**Fermi velocity of AlCoAg (I4mm) as a function of biaxial strain in the (001) plane**

Target: Fermi velocity of AlCoAg (I4mm) equal to 4.237 ×10⁵ m/s (tolerance 0.020 ×10⁵ m/s). Varied: biaxial strain in the (001) plane. Method: revPBE, GPAW 26.7.0. Input structures: relaxed with PBEsol. Calculations are available only at 0, +1.5, +3 and +4.5 %.

At 0 %, the first calculation yields 4.281 ×10⁵ m/s. After the first run, at a boundary setting, the value exceeded the target. The search continues on the one remaining side with +3 %, which yields 4.018 ×10⁵ m/s. The target lies between the results at 0 % and +3 %. The next run, at +1.5 %, gives 4.171 ×10⁵ m/s. The search ends without a match. The target 4.237 ×10⁵ m/s lies between the results for the adjacent settings 0 % and +1.5 %, and both are outside the tolerance. 0 % comes closest (4.281 ×10⁵ m/s). A straight line between the two results gives about +0.6 %.